## Screening of crystals that contain lead for a target minimum direct gap

Among 11 crystals that contain lead, the aim was to find one with a minimum direct gap of 3.4 eV within 0.1 eV. The minimum direct gap was calculated for one candidate at a time with BLYP in Quantum ESPRESSO. The geometries used here were taken from earlier relaxations with PBE.

The following table gives the mean atomic mass of each candidate, which was available beforehand.

| candidate | structure | mean atomic mass (u) |
|---|---|---|
| ZrTiPb2O6 | P4mm | 64.9 |
| HfTiPb2O6 | Pmm2 | 73.7 |
| TiSnPb2O6 | Pmm2 | 67.7 |
| Pb4Se3S | Pm-3m | 137.2 |
| HfTiPb2O6 | P4mm | 73.7 |
| ZrTiPb2O6 | Pmm2 | 64.9 |
| Cd2PbF6 | I4/mmm | 60.7 |
| Pb4TeSeS2 | R3m | 137.4 |
| TiSnPb2O6 | P4mm | 67.7 |
| Pb2TeSe | P4/mmm | 155.2 |
| WSi2PbO8 | Pm | 47.9 |

Candidates were selected using the trend found earlier for crystals that contain lead: a higher mean atomic mass mostly came with a smaller minimum direct gap.

The search began with TiSnPb2O6 (P4mm), which gave 2.3 eV. The next candidate, Cd2PbF6, was chosen for its lower mean atomic mass of 60.7 u, because the previous value was too low. It gave 3.4 eV. This value agreed with the target of 3.4 eV within the tolerance, and the crystal was taken as the one sought.